Question: at which biaxial strain in the (001) plane does the density of CdS (rock salt) reach 5.81 g/cm³, within 0.02 g/cm³? Calculations with PBEsol in SIESTA are used to find out. Runs can be done only at 0, +1.5, +3 and +4.5 %.

Run 1, at 0 %, yields 6.04 g/cm³. So far the value is too high. Known from physics: stretching a crystal usually lowers its density. Next run uses +3 % and gives 5.80 g/cm³. Target reached, and the search ends after two runs. Between the runs, the exact value of 5.81 g/cm³ would be hit at roughly +2.88 %.